**Strain along [100] under uniaxial stress as a handle on the volume per atom of Ba3ZrTi2O9 (Cmmm)**

The task is to find the strain along [100] under uniaxial stress that brings the volume per atom of Ba3ZrTi2O9 (Cmmm) to 13.36 Å³, within 0.01 Å³, using PET-OMAD-S in UPET. Before guessing, remember that the setting can only be -1.6, -0.8, 0, +0.8 and +1.6 %, because those are the runs we are able to do.

We start at 0 % and get 13.24 Å³.

With the value too low, and given that stretching a crystal usually gives it more volume, the next setting to try is +0.8 %. It gives 13.30 Å³.

From a linear estimate based on the last two runs, the target should be near +1.60 %, so the next run is at +1.6 %, the nearest available, giving 13.36 Å³.

That is within the tolerance, so we stop.